Here is our question. At which biaxial strain in its plane does the mean nearest-neighbour distance of SbAsTe2S (single layer) reach 2.7703 Å, within 0.0020 Å? We answer it with PBEsol calculations in VASP. Keep in mind that only a few settings are available. They are -1.5, 0, +1.5 and +3 %.

At 0 %, the first calculation yields 2.7827 Å. The current value is too high. Here the physics helps, since stretching a crystal usually moves its atoms apart. The next setting is therefore -1.5 %. It gives 2.7694 Å. The result is close enough to the target of 2.7703 Å. We can stop the search now. If we interpolate between the runs, we can go one step further. Exactly 2.7703 Å would be reached near -1.40 %.